It was to be found which of 10 films with (010) faces reaches a surface energy of 2.6 J/m², within 0.1 J/m². For this, the candidates were calculated one at a time with PET-OMat-S+D3(BJ), using UPET. The mean nearest-neighbour distance of each candidate is known from earlier calculations and is listed below.

```
candidate         crystal structure    film  mean nearest-neighbour distance (Å)
FeAs2(010)                     Pnnm  14.7 Å                                2.330
Ge2SiN4(010)                 P2_1/m   4.5 Å                                1.739
Al2InSbAs2(010)                Imm2   4.2 Å                                2.509
HfSiO4(010)                    Cmmm   6.5 Å                                1.828
TiO2(010)                      Pbca   4.6 Å                                1.834
Al2In3SbP4(010)                  Cm   8.2 Å                                2.457
AlGa3As2P2(010)                  Cm   3.9 Å                                2.344
MgVO3(010)                     Cmcm  20.3 Å                                1.847
Lu3NiPt2Bi3(010)               Imm2  20.6 Å                                2.753
BaSbBr(010)                    Fdd2   5.1 Å                                2.949
```

Among films with (010) faces, earlier results indicate that the surface energy is mostly lower where the mean nearest-neighbour distance is larger. This served as a guide in the search.

A value of 1.0 J/m² was obtained for MgVO3(010), the first candidate.

To bring the result up, HfSiO4(010) was taken next, as its mean nearest-neighbour distance of 1.828 Å is smaller. It gave 1.3 J/m².

Too low a result was obtained, and the next candidate, Ge2SiN4(010), was picked for its smaller mean nearest-neighbour distance of 1.739 Å. Its result is 2.5 J/m².

This agrees with the target of 2.6 J/m² within the tolerance, and the search was concluded with this crystal. In total, three runs were made.